The question is which of 14 crystals that contain germanium has a formation energy of -1.677 eV/atom, within 0.100 eV/atom. The formation energy is calculated for one candidate at a time with MACE-MPA-0 in MACE.

Here are the values of volume per atom for the candidates, all from earlier calculations:

| candidate | structure | volume per atom (Å³) |
|---|---|---|
| ZrTiGe2O8 | I-4m2 | 11.5 |
| CoNi3Si2Ge2 | Pm | 12.7 |
| Si5Ge | P2/m | 20.9 |
| Si3GeSn2 | Cm | 25.4 |
| TaAlGe2O6 | P4/mmm | 12.0 |
| ZrHfSiGeO8 | Cm | 12.1 |
| Ge2SeS | Pmmn | 22.3 |
| NiPt5Si5Ge | Pm | 14.3 |
| SiGeSnPbO8 | P2 | 10.9 |
| ZnCdGe4O10 | Amm2 | 11.8 |
| GeSnS2 | Cm | 23.2 |
| Ta6SiGe | Pm-3 | 16.4 |
| MnCoSiGe | P2_1 | 11.9 |
| GeSn2C | P3m1 | 22.2 |

Earlier results for crystals that contain germanium show that those with a larger volume per atom mostly have a higher formation energy, which helps guide the choice of the next candidate. First up is Ta6SiGe, with a result of -0.277 eV/atom. Being too high, this calls for a candidate with a volume per atom that is smaller. SiGeSnPbO8, at 10.9 Å³, gives -1.706 eV/atom. This is the crystal we were looking for, so the search stops here.